## On the in-plane Young's modulus of single layers that contain arsenic and the search for a target value

A crystal with an in-plane Young's modulus of 112.4 N/m within 0.8 N/m is sought among 8 single layers that contain arsenic. The calculations, performed one candidate at a time, employ PET-OMat-S in UPET 0.3.1. Earlier calculations provide the mean nearest-neighbour distance for every candidate, as summarised in the following table.

```
candidate	mean nearest-neighbour distance (Å)
As	2.51
BiAsTeSe2	2.83
AsTeCl	2.76
GePbAs2	2.55
SnPbAs2	2.69
SiPbAs2	2.48
AlBAs2	2.07
BAs	1.96
```

Earlier results for single layers that contain arsenic show that those with a larger mean nearest-neighbour distance mostly have a lower in-plane Young's modulus. This tendency guides the choice of candidates. We begin with AsTeCl, for which the in-plane Young's modulus comes out as 38.9 N/m. With the result too low, BAs is selected for its smaller mean nearest-neighbour distance (1.96 Å). Its calculated value is 112.7 N/m. With this result, the desired crystal has been found after two runs in total.